**Adjusting biaxial strain in the (0001) plane to reach a chosen in-plane stress in W4Se7S (P3m1)**

The task was to determine at which biaxial strain in the (0001) plane W4Se7S (P3m1) has an in-plane stress of -6.21 GPa to within 0.60 GPa. I answered it with PBE+D3(BJ) runs in VASP 6.6.1. My runs are restricted to a fixed set of settings, namely -2.4, -1.2, +1.2 and +2.4 %.

The first run, at -1.2 %, gave -3.04 GPa. At this point the result is too high. I know that more stretching needs more tensile stress, so the next setting to try is -2.4 %. It gave -6.38 GPa. The result lies within the tolerance of the target, so no further runs are needed.